Which of 13 crystals that contain ruthenium has a mean nearest-neighbour distance of 1.99 Å, within 0.02 Å? The mean nearest-neighbour distance is calculated with PBE in VASP 6.6.1, one candidate at a time.

Each candidate's mean atomic mass is known beforehand and is given here.

| candidate | structure | mean atomic mass (u) |
|---|---|---|
| TaV2RuCN3 | P3m1 | 54.74 |
| Ru4Si3Ge | Pm | 70.15 |
| IrRuSi2 | Pmn2_1 | 87.36 |
| MnRu2Ge | Heusler | 82.43 |
| Co2NiRu | P4/mmm | 69.41 |
| Co3Ru | Cmmm | 69.47 |
| Cu3AgRu2S6 | C2/m | 57.75 |
| IrRuMo2O8 | Cmmm | 51.10 |
| HfIrRu2O8 | C2/m | 58.40 |
| PdPtRu2Si2 | P-6m2 | 93.30 |
| HfRuN2 | P-6m2 | 76.89 |
| ZrRuN2 | R-3m | 55.08 |
| Cr2PdRuP4 | P-3m1 | 54.42 |

Earlier results for crystals that contain ruthenium show that those with a higher mean atomic mass mostly have a larger mean nearest-neighbour distance. This trend guides the choice of candidates.

We start with MnRu2Ge, which gives 2.60 Å.

Above the target, the search moves to a lower mean atomic mass and takes Cr2PdRuP4 (54.42 u). This gives 2.36 Å.

This lies above the target. With its lower mean atomic mass of 51.10 u, IrRuMo2O8 is calculated next and gives 1.97 Å.

This crystal meets the target of 1.99 Å within the tolerance, and the search stops.